# Finding the biaxial strain in the (001) plane that gives In4P3N (P-43m) a chosen volume per atom

For In4P3N (P-43m), we search for the biaxial strain in the (001) plane that brings the volume per atom to 23.85 Å³, allowing a deviation of 0.03 Å³. All runs use PBE in VASP 6.6.1. Only the following settings are available for runs: -1.6, -0.8, 0, +0.8 and +1.6 %.

We begin at 0 % and obtain 23.51 Å³. At this stage the value is too low. Physics helps with the next step: stretching a crystal usually gives it more volume. We therefore choose +1.6 %, which gives 23.84 Å³. The value falls within the tolerance, so no further runs are needed. In all, the search took two runs.